# Selection of a crystal by band gap from crystals of space group P3m1

The aim is to find, among 15 crystals of space group P3m1, one with a band gap of 1.6 eV, within 0.1 eV. Candidates are calculated one after the other with HSE03 in VASP 6.6.1. Before these calculations, all structures had been relaxed with PBEsol.

The candidates and their known mean atomic masses:

```
candidate	mean atomic mass (u)
YScGaN3	40.9
In3AsPN	77.4
Ga2BSb3	85.9
GaInN2	53.1
ScAl2InN4	33.7
InAlSb2	96.3
YScInN3	48.5
YScAlN3	33.8
ZnCd2S3	64.4
AlGaIn2Sb4	101.7
MgCdSeS	61.9
CdHgTeS	118.2
AlGaBAs3	55.4
Mg2Cd4Te3Se3	93.2
Ca2Zn2SeS3	48.3
```

For crystals of space group P3m1, earlier results link a higher mean atomic mass to a smaller band gap in most cases. Candidates are chosen with this in mind.

The calculation for Ga2BSb3 comes first and yields 0.0 eV. This is too low, so the next candidate has a lower mean atomic mass: YScGaN3, with 40.9 u. It gives 1.6 eV. The search ends with this crystal.